**Finding the biaxial strain in the (0001) plane that gives AlGaIn2Sb4 (P3m1) a desired band gap**

To find out which biaxial strain in the (0001) plane gives AlGaIn2Sb4 (P3m1) a band gap of 0.09 eV, within 0.04 eV, we carry out a series of HSE03 calculations in VASP. All structures were first relaxed with PBEsol and then used as they were. Calculations are available only at the following settings: -2.4, -1.2, 0 and +2.4 %.

At −1.2 %, the first run gives 0.29 eV. The value is above the target, but a single run does not show the direction, so we try +2.4 % next and obtain 0.00 eV.

With the target enclosed by the results at −1.2 % and +2.4 %, we choose 0 % between them and obtain 0.21 eV. Neither 0 % nor +2.4 % gives a result within the tolerance, although the target of 0.09 eV lies between their results. Since they are neighbouring settings, there is nothing left to try. We report +2.4 % as the closest, with 0.00 eV, and note that a straight line between the two results reaches the target near +1.4 %.

It is useful to see these runs side by side, so the table below repeats each of them in the order in which it was made.

```
strain (%)	band gap (eV)
-1.2	0.29
2.4	0.00
0	0.21
```